We want the biaxial strain in its plane at which VSbC2 (single layer) has a mean nearest-neighbour distance of 2.023 Å, to within 0.002 Å, and we find it with r2SCAN calculations in GPAW. Only -1.2, 0, +1.2 and +2.4 % are available as settings for the runs.

To begin with, a run at −1.2 % gives 1.986 Å.

The value so far is too low. Since stretching a crystal usually moves its atoms apart, the next setting to try is +1.2 %, which gives 2.011 Å.

On a straight line through the last two points, the target sits at about +2.4 %. The closest setting available is +2.4 %, with a result of 2.024 Å.

This meets the target of 2.023 Å within the tolerance, so no further runs are needed. In all, the search took three runs.

The following table gathers the runs from start to finish, in the order they were made.

```
strain (%)  mean nearest-neighbour distance (Å)
−1.2                                      1.986
1.2                                       2.011
2.4                                       2.024
```